### Screening crystals of three elements by band gap

We now seek, among 13 crystals of three elements, a crystal with a band gap of 5.3 eV, allowing 0.2 eV. The band gap is obtained with mBJ in VASP for one candidate after another. The structures used here are not relaxed with the present method but had been relaxed earlier with PBEsol.

For every candidate the mean atomic mass is already known, and the table below lists it.

| candidate | mean atomic mass (u) |
|---|---|
| Ga4SbAs3 (Cm) | 78.2 |
| AlIn3Sb4 (P3m1) | 107.3 |
| Sn3PbTe4 (Pm-3m) | 134.2 |
| Ce2HfO6 (P-3m1) | 61.6 |
| ZnCdF4 (Cmmm) | 42.3 |
| Zr3HfO8 (Amm2) | 48.3 |
| Sr2TiO4 (I4/mmm) | 41.0 |
| SiCO4 (Cmmm) | 17.3 |
| TeSO6 (R-3) | 32.0 |
| Ba2HfO4 (I4/mmm) | 73.9 |
| MgCd3S4 (R3m) | 61.2 |
| KLiSe2 (P6_3/mmc) | 51.0 |
| MgZn3Se4 (Pm) | 67.0 |

Among crystals of three elements, a higher mean atomic mass has mostly gone together with a smaller band gap in earlier results, and the search makes use of this.

We begin with ZnCdF4 and obtain 6.1 eV.

To bring the value down, we move to a higher mean atomic mass and take KLiSe2, at 51.0 u. The calculation gives 1.6 eV.

This is too low, so the next candidate should have a lower mean atomic mass: Zr3HfO8, with a mean atomic mass of 48.3 u. It gives 5.2 eV.

The result meets the target of 5.3 eV within the tolerance, and this crystal is the one sought.